The aim is to find the strain along [110] under uniaxial stress at which the volume per atom of SnPb3Se4 (P4/mmm) reaches 29.669 Å³, within 0.030 Å³, using PET-OMat-S calculations in UPET 0.3.1. For now, the runs are limited to the settings 0, +0.8, +1.6 and +2.4 %.

At 0 %, the first result is 29.500 Å³.
Our value at this stage is too low, and stretching a crystal usually gives it more volume. The next setting is therefore +1.6 %, with a result of 29.882 Å³.
The linear estimate through the last two points is about +0.71 %. At +0.8 %, the nearest setting available, the result is 29.690 Å³.
Here the result falls within the tolerance around the target 29.669 Å³, and the search ends.